### Finding the pressure that gives Se2C (P4_2/mnm) the wanted band gap

The question addressed here is at which pressure the band gap of Se2C (P4_2/mnm) reaches 3.70 eV, within 0.07 eV, and calculations with VASP 6.6.1 at the r2SCAN0 level are used to answer it. The structures had been optimised beforehand with HSE06+D3, a different method from that of the present calculations. Because runs can be performed only at 0, 1, 2, 3 and 4 GPa, the discussion that follows is confined to these settings.

The first run, at 0 GPa, gives 4.17 eV. A value that is too high at the very end of the range leaves only the settings on one side to be tried, and the search accordingly moved to 1 GPa, where the result was 3.66 eV. Since this meets the target of 3.70 eV within the tolerance, the search ended here, having required two runs in all. Exactly 3.70 eV would, by interpolation between the runs, be attained near 0.92 GPa.